Using rSCAN in VASP 6.6.1, I searched for the pressure at which the lattice parameter c of TiO2 (I4_1/amd) equals 9.468 Å, within a tolerance of 0.020 Å. Only the settings 0, 3, 6, 9 and 12 GPa can be run, and no values in between.

The starting point was 0 GPa, where the result was 9.571 Å. With the result too high, I relied on the fact that pressure usually shortens the lattice parameters. That points towards 6 GPa, which gave 9.377 Å. A linear estimate based on the last two runs gives about 3.2 GPa, so I took the nearest available setting, 3 GPa. It gave 9.474 Å. With this result the target is met within the tolerance, after three runs.